Which of 13 crystals of three elements has a volume per atom of 34.373 Å³, within 1.000 Å³? I calculate the volume per atom with MACE-MPA-0 in MACE 0.3.16, one candidate at a time. I do not need to calculate the mean atomic mass. It is known for all candidates and listed here.

| candidate | structure | mean atomic mass (u) |
|---|---|---|
| TaW2Mo3 | Cmm2 | 139 |
| ScNiAs | half-Heusler | 60 |
| TiPbSe3 | Amm2 | 98 |
| Mg3Cu8Pd | P-4m2 | 57 |
| CsAu3Se2 | P-3m1 | 147 |
| CoNi2Cu2 | R3m | 61 |
| Al10WMo | P312 | 46 |
| NaInO | P4_222 | 51 |
| Sr4Te3S | Pm-3m | 96 |
| Ga2TeSe | Fmmm | 87 |
| BC2N | P222_1 | 12 |
| Ti3SnC | Pm-3m | 55 |
| FeNi3B4 | Pm | 34 |

Earlier results on crystals of three elements link a higher mean atomic mass to a larger volume per atom in most cases, and I rely on that when picking candidates.

1. For FeNi3B4, the first crystal I calculate, the result is 7.903 Å³.
2. The value falls short of the target, so I move to CsAu3Se2, whose mean atomic mass of 147 u is higher. The calculation gives 33.951 Å³.

After two runs, CsAu3Se2 gives 33.951 Å³ and so meets the target.